### Finding the strain along [100] under uniaxial stress that gives Si14GeSn (P-42m) a chosen volume per atom

At which strain along [100] under uniaxial stress does the volume per atom of Si14GeSn (P-42m) reach 20.76 Å³, to within 0.02 Å³? Calculations with PET-MAD-S 1.6 in UPET are used to find out. Only the settings -4.5, -3, -1.5 and 0 % are available for calculation.

The search starts at 0 %. The result there is 21.11 Å³. The value so far is too high. Since stretching a crystal usually gives it more volume, the next setting to try is -1.5 %, which gives 20.99 Å³.

Drawing a straight line through the last two results, we expect the target at about -4.4 %. The nearest setting we can use is -4.5 %. It gives 20.75 Å³. The value lies inside the tolerance, so the search finishes with three runs.